Calculations with PBE+D3(BJ) in GPAW, done for one candidate at a time, are used to find which of 8 sheets that contain phosphorus has an ionisation energy of 6.234 eV, within 0.050 eV.

From earlier calculations, the mean nearest-neighbour distance of every candidate is already known, as listed below.

| candidate | form | mean nearest-neighbour distance (Å) |
|---|---|---|
| SiGeP2 | single layer | 2.3035 |
| SbPO4 | 2 layers | 1.6340 |
| Bi2PICl2 | single layer | 2.7434 |
| B4PN3 | 2 layers | 1.5127 |
| SiGe2P3 | single layer | 2.3155 |
| Pd3P2S8 | 2 layers | 2.1174 |
| InCuP2Se6 | single layer | 2.3156 |
| AsP | 2 layers | 2.3072 |

Since earlier results for sheets that contain phosphorus show a lower ionisation energy mostly where the mean nearest-neighbour distance is larger, the candidates are chosen with this in mind.

Starting with InCuP2Se6, the calculation gives 4.998 eV. The next candidate, SbPO4, has a smaller mean nearest-neighbour distance (1.6340 Å), as the last result was too low. It gives 6.481 eV. Since the result is too high, the next candidate has a larger mean nearest-neighbour distance. Pd3P2S8, with 2.1174 Å, gives 6.251 eV. That is close enough to 6.234 eV, so the search stops after three runs.